We wish to identify which of 13 crystals of three elements comes within 20.0 cm⁻¹ of a maximum zone-centre phonon frequency without LO shift of 378.2 cm⁻¹. Each candidate is calculated separately in VASP with r2SCAN. Earlier calculations have already given the volume per atom of every candidate. These values are collected in the following table.

```
candidate                  volume per atom (Å³)
Al3As2P (I-4m2)                            22.0
MgPdO2 (R-3m)                              10.4
MgCuSb (half-Heusler)                      19.7
LaTiO3 (cubic perovskite)                  12.2
B2AsP (P-4m2)                              12.6
CaLiSb (P4/nmm)                            25.2
Ga3AlN4 (Cmmm)                              9.1
SnPbTe2 (Pmm2)                             34.1
SiSnAs2 (I-42d)                            24.3
CuPtSb (half-Heusler)                      18.9
Rh3Pb2Te2 (R-3m)                           22.1
Cu2CN2 (I4/mmm)                            12.2
Li3BrO (Pm-3m)                             12.4
```

To choose among the candidates, we can draw on earlier results for crystals of three elements. In these, crystals with a larger volume per atom mostly have a lower maximum zone-centre phonon frequency without LO shift.

The first candidate is Cu2CN2, with a calculated maximum zone-centre phonon frequency without LO shift of 1999.1 cm⁻¹. The result lies above the target. We therefore turn to SnPbTe2, which has a larger volume per atom of 34.1 Å³, and obtain 88.3 cm⁻¹. We are below the target, so we look for a smaller volume per atom. The choice falls on CaLiSb, with 25.2 Å³, which gives 375.2 cm⁻¹. This crystal meets the target within the tolerance, which concludes the search.